We look for the biaxial strain in the (001) plane that brings the volume per atom of Cd4Se3S (Pm-3m) to 21.816 Å³, to within 0.040 Å³, calculating with PBEsol in GPAW. Calculations were possible only at -1, 0, +1 and +2 %.

The search begins at −1 %, with a result of 21.299 Å³.

The value so far is too low. Since stretching a crystal usually gives it more volume, the next setting should lie on the side that corrects this, so we try 0 %, which gives 21.564 Å³.

Going by a straight line through the last two runs, the target lies at about +1.0 %. So the next run is at +1 %, the nearest possible setting, which gives 21.841 Å³.

The result is within the tolerance, so the search is complete after three runs in total.

To keep track of them, the runs are listed here in the same order in which they were done.

```
strain (%)  volume per atom (Å³)
−1                        21.299
0                         21.564
1                         21.841
```